Target: a band gap of 2.153 eV, within 0.060 eV, among 13 crystals that contain phosphorus. Each candidate is calculated in turn with HSE06 in VASP. The underlying structures come from a prior relaxation with LDA. Each candidate's mean atomic mass is already available, as listed below.

| candidate | structure | mean atomic mass (u) |
|---|---|---|
| In2AsP | P-4m2 | 84 |
| Al3Ga2P5 | R3m | 38 |
| Al3GaAsP3 | R3m | 40 |
| Al3In3Sb5P | Cm | 89 |
| Os2P2NCl | Pc | 82 |
| Ga3SbAsP | Imm2 | 73 |
| Al6Sb2As3P | Pmm2 | 55 |
| Al3Ga3As5P | P3m1 | 58 |
| ScGa2PO7 | Cm | 30 |
| Ga3As2P | Imm2 | 65 |
| ScAl2GaP4 | Pm | 37 |
| Al3Sb3As5P | P3m1 | 71 |
| AlGa4As3P2 | R3m | 59 |

Among crystals that contain phosphorus, a higher mean atomic mass has mostly gone with a smaller band gap in earlier results. The search uses this as a guide.

Ga3SbAsP comes first and gives 1.261 eV. The value is below the target. A candidate with a lower mean atomic mass, AlGa4As3P2 at 59 u, gives 1.850 eV. The last two results, joined by a straight line, point to a mean atomic mass of about 52 u. The nearest candidate left is Al6Sb2As3P (55 u), which gives 1.516 eV. Al6Sb2As3P takes the result further from the target, contrary to expectation from its mean atomic mass. Other factors matter, and the search continues. Since the value falls short of the target, Al3GaAsP3 follows, with a lower mean atomic mass (40 u) and a result of 2.044 eV. A straight line through the last two results puts the target at a mean atomic mass of about 37 u. Of those left, ScAl2GaP4 comes nearest (37 u) and gives 2.338 eV. The result is too high. Next is Al3Ga2P5, whose mean atomic mass is higher (38 u), giving 2.156 eV. This is within tolerance of the target, 2.153 eV, so this crystal is the one sought. The search took six runs.